Out of 8 crystals of space group Pm-3m, which one has a Young's modulus of 184.93 GPa (within 6.00 GPa)? To find out, we calculated the Young's modulus for the candidates one after the other, using MACE-MPA-0 in MACE 0.3.16.

Earlier calculations give us the mean nearest-neighbour distance of each candidate, listed in the following table.

| candidate | mean nearest-neighbour distance (Å) |
|---|---|
| HfIn3N4 | 2.35 |
| Mn3GaC | 2.09 |
| Ti3InC | 2.29 |
| Ni3HgC | 2.09 |
| Ba3GeO4 | 2.71 |
| La3InN | 2.77 |
| Ti3InN4 | 2.19 |
| Ni3PbC | 2.14 |

For crystals of space group Pm-3m, a larger mean nearest-neighbour distance usually goes along with a lower Young's modulus, based on earlier results. This helped us choose the next candidate. The first candidate is Ti3InN4, and its Young's modulus comes out as 323.56 GPa. This is too high, so next we tried a crystal with a larger mean nearest-neighbour distance: Ba3GeO4, whose mean nearest-neighbour distance is 2.71 Å. It gives 91.77 GPa. That falls short of the target. Moving to a smaller mean nearest-neighbour distance, we tried HfIn3N4 at 2.35 Å, which gives 182.91 GPa. That is close enough, so this is the one.